Question: which of 14 crystals of space group Amm2 that contain oxygen reaches a Debye temperature of 297.4 K, within 9.0 K? I answer it one calculation at a time, with PBEsol in VASP.

Known volumes per atom of the candidates, from earlier calculations:

| candidate | volume per atom (Å³) |
|---|---|
| Sr2ScTaO6 | 13.22 |
| HfGeO4 | 23.51 |
| ZnSiO3 | 13.06 |
| MgZn2CdO4 | 13.46 |
| IrWO5 | 13.05 |
| RbKCu2O4 | 18.40 |
| Ba2TiPbO6 | 14.52 |
| RbNbO3 | 13.44 |
| MgV2ZnO6 | 13.88 |
| Mg3CdO4 | 13.51 |
| WMoO6 | 14.00 |
| BaSiO3 | 13.15 |
| Y3BiSe2O4 | 17.37 |
| ScTaPb2O6 | 13.63 |

My choice follows earlier results for crystals of space group Amm2 that contain oxygen, in which the Debye temperature is mostly lower where the volume per atom is larger.

I begin with IrWO5 and get a Debye temperature of 467.7 K.

That is above the target. Next is RbKCu2O4, with a larger volume per atom of 18.40 Å³. Result: 266.4 K.

The last two results, joined by a straight line, point to a volume per atom of about 17.58 Å³. I pick Y3BiSe2O4, at 17.37 Å³, and get 294.3 K.

This crystal meets the target. Done after three runs.